The question was which of these 14 crystals that contain arsenic has a minimum optical phonon frequency of 146.03 cm⁻¹, give or take 2.00 cm⁻¹. I ran the candidates one by one with PET-OMat-S+D3(BJ) in UPET 0.3.1. The table lists the volume per atom of every candidate. These values come from earlier calculations.

\begin{tabular}{lrr}
\hline
candidate & structure & volume per atom (Å³) \\
\hline
In2AsP & P-4m2 & 27.0 \\
AsPN2Cl4 & Cm & 23.6 \\
GaInAsP & P3m1 & 24.3 \\
AlGa2As3 & Cm & 22.9 \\
In3As2P & P6\_3mc & 27.6 \\
ZnSnAs2 & I-42d & 25.3 \\
GaInBiAs & R3m & 30.3 \\
Al4As3P & R3m & 22.1 \\
In3AsP2 & Pmm2 & 26.5 \\
Al4SbAs3 & P-43m & 24.3 \\
Ga5InSb3As3 & P3m1 & 26.8 \\
Al3As2P & P3m1 & 21.9 \\
In3AsP2 & Cm & 26.5 \\
NbAsP & C2/m & 16.9 \\
\hline
\end{tabular}

I chose by volume per atom. In earlier results for crystals that contain arsenic, crystals with a larger volume per atom mostly have a lower minimum optical phonon frequency.

I started with Ga5InSb3As3, which gave 28.00 cm⁻¹. The result was below the target. So I went to a smaller volume per atom and chose NbAsP (16.9 Å³). That gave 144.89 cm⁻¹. That matches 146.03 cm⁻¹ within the tolerance. This is the one. It took two runs.